**Maximum zone-centre phonon frequency without LO shift of Pd3Se2 (R32) as a function of pressure**

The question addressed is at which pressure the maximum zone-centre phonon frequency without LO shift of Pd3Se2 (R32) comes to 253 cm⁻¹, within 2 cm⁻¹. It is answered with r2SCAN calculations in the unnamed code. No settings other than 0, 2.5, 5, 7.5 and 10 GPa can be used for runs.

The initial calculation is performed at 0 GPa and yields 213 cm⁻¹. The first run was made at one end of the available settings, and its value was too low. Only settings on one side remain, so 5 GPa was run next. It gave 234 cm⁻¹. A straight line through the last two runs reaches the target at about 9.5 GPa. The nearest available setting, 10 GPa, gives 253 cm⁻¹. The tolerance is met, and the search is concluded after three runs.